Which of 8 crystals of space group P312 has a maximum zone-centre phonon frequency without LO shift of 615.2 cm⁻¹, within 10.0 cm⁻¹? The maximum zone-centre phonon frequency without LO shift is calculated for one candidate at a time with SevenNet-l3i5 in SevenNet.

The table below lists the mean nearest-neighbour distance of each candidate, taken from previous calculations.

| candidate | mean nearest-neighbour distance (Å) |
|---|---|
| LaTiAsO6 | 1.943 |
| GaBiTeO6 | 2.012 |
| NbAl10W | 2.766 |
| CrAl10W | 2.724 |
| BaNaVF6 | 2.097 |
| SrMnWO6 | 2.002 |
| LaTiBiO6 | 2.063 |
| TaAl10W | 2.769 |

In earlier results for crystals of space group P312, the mean nearest-neighbour distance and the maximum zone-centre phonon frequency without LO shift mostly move in opposite directions, so that a larger mean nearest-neighbour distance tends to accompany a lower maximum zone-centre phonon frequency without LO shift. This informs the choice of candidate.

Calculation begins with SrMnWO6, which gives 738.3 cm⁻¹.

The value lies above the target. Moving to a larger mean nearest-neighbour distance, the next choice is BaNaVF6 (mean nearest-neighbour distance: 2.097 Å), with the result 503.2 cm⁻¹.

Drawing a straight line through the last two points gives a mean nearest-neighbour distance of approximately 2.052 Å. Among the candidates not yet calculated, LaTiBiO6 (2.063 Å) is nearest, and it gives 611.5 cm⁻¹.

This candidate satisfies the target within the tolerance, which completes the search after three runs.